A target bulk modulus among crystals that contain magnesium

The candidates are 12 crystals that contain magnesium. The goal is a bulk modulus of 53.3 GPa, within 2.0 GPa. Each candidate is calculated separately with r2SCAN in GPAW. Earlier calculations provide the starting data. The table lists the volume per atom for each candidate.

```
candidate,volume per atom (Å³)
LaMg (CsCl type),31.6
MgCuSn (half-Heusler),19.7
CaMgSe2 (P4/mmm),23.6
MgSnPbTe3 (P3m1),31.2
LiMgPtSn (F-43m),16.8
Mg4Se3S (P-43m),25.4
Mg2MnIn (Heusler),20.2
MgRh (CsCl type),14.9
MgPd (CsCl type),15.8
MgSe (wurtzite),26.3
MgZn3Se4 (P-4m2),23.5
Mg2AlAgSe4 (I-42m),25.5
```

Earlier results for crystals that contain magnesium show that those with a larger volume per atom mostly have a lower bulk modulus. This guides the choice of candidates.

The first candidate is MgCuSn. Its bulk modulus comes out as 72.8 GPa.

The target is lower than this result. The next choice is CaMgSe2, whose volume per atom is larger, at 23.6 Å³. It gives 57.7 GPa.

The last two results define a straight line in volume per atom. This line meets the target near 24.7 Å³. Mg4Se3S is nearest to that, at 25.4 Å³, and gives 52.3 GPa.

This is the crystal the search was looking for. It was found after three runs.